Which of 16 crystals that contain phosphorus has a density of 2.91 g/cm³, to within 0.08 g/cm³? We calculate the density with MS-B86bl in VASP, one candidate at a time.

The mean atomic mass is already known for every candidate and is listed below.

```json
[
  {"candidate": "Al2GaP3", "structure": "P3m1", "mean atomic mass (u)": 36.10},
  {"candidate": "B2AsP", "structure": "Cm", "mean atomic mass (u)": 31.88},
  {"candidate": "Ga6SbP5", "structure": "P3m1", "mean atomic mass (u)": 57.91},
  {"candidate": "Al2BP3", "structure": "P3m1", "mean atomic mass (u)": 26.28},
  {"candidate": "Al2InP3", "structure": "P3m1", "mean atomic mass (u)": 43.62},
  {"candidate": "HfP", "structure": "P6_3/mmc", "mean atomic mass (u)": 104.73},
  {"candidate": "ZnSiAsP", "structure": "I2_12_12_1", "mean atomic mass (u)": 49.84},
  {"candidate": "ZnSiP2", "structure": "I-42d", "mean atomic mass (u)": 38.85},
  {"candidate": "GaP", "structure": "zinc blende", "mean atomic mass (u)": 50.35},
  {"candidate": "MgGeP2", "structure": "I-42d", "mean atomic mass (u)": 39.72},
  {"candidate": "In6SbP5", "structure": "P3m1", "mean atomic mass (u)": 80.46},
  {"candidate": "GaP", "structure": "wurtzite", "mean atomic mass (u)": 50.35},
  {"candidate": "AlIn3P3N", "structure": "P3m1", "mean atomic mass (u)": 59.80},
  {"candidate": "GaP", "structure": "WC type", "mean atomic mass (u)": 50.35},
  {"candidate": "GaP", "structure": "NiAs type", "mean atomic mass (u)": 50.35},
  {"candidate": "Ga2InAsP2", "structure": "I-4m2", "mean atomic mass (u)": 65.19}
]
```

We choose with a rule drawn from earlier results for crystals that contain phosphorus: a higher mean atomic mass mostly means a higher density.

The search begins with Al2InP3, which gives 3.22 g/cm³.

To bring the value down, we pick ZnSiP2, whose mean atomic mass of 38.85 u is lower. This yields 3.37 g/cm³.

Here the rule of thumb fails, since ZnSiP2 moves the result away from the target. We bear in mind that the mean atomic mass is not all that counts and continue. To bring the value down, we pick Al2GaP3, whose mean atomic mass of 36.10 u is lower. This yields 2.88 g/cm³.

The search is therefore over: this crystal meets the requirement.